The task is to identify which of 11 films that contain indium reaches an electron affinity of 3.52 eV within 0.03 eV. Calculations with WC in GPAW 26.7.0 treat one candidate at a time. Structural relaxation preceded these calculations and was performed with r2SCAN. Earlier calculations provide the band gap for all candidates. These values are collected below.

| candidate | crystal structure | film | band gap (eV) |
|---|---|---|---|
| Ga2InP3(110) | Cmc2_1 | 11.6 Å | 1.5 |
| In2AgAsSe2(100) | I-4m2 | 4.3 Å | 0.3 |
| GaInAsN(11-20) | P3m1 | 3.8 Å | 1.9 |
| In3AsP2(11-20) | P3m1 | 8.4 Å | 1.1 |
| Ga2In3As5(100) | Imm2 | 4.2 Å | 1.6 |
| InAs(001) | Pa-3 | 11.1 Å | 0.4 |
| Ga3In2Sb5(100) | Imm2 | 8.9 Å | 0.7 |
| Al3InN4(010) | Cm | 8.0 Å | 1.6 |
| Al4InSb4P(100) | I-4 | 19.2 Å | 0.7 |
| InAlSb2(11-20) | P3m1 | 6.7 Å | 0.6 |
| AgInTe2(110) | I-42d | 6.8 Å | 1.0 |

Among films that contain indium, a larger band gap mostly goes with a smaller value of electron affinity, according to earlier results. The search makes use of this.

Starting with AgInTe2(110), the electron affinity is found to be 4.28 eV.

Because the result is too high, GaInAsN(11-20) is calculated next. Its band gap of 1.9 eV is larger, and it yields 3.40 eV.

This result is too low, so the next candidate has a smaller band gap: Ga2In3As5(100), with 1.6 eV. It gives 3.53 eV.

This crystal fulfils the condition, which concludes the search.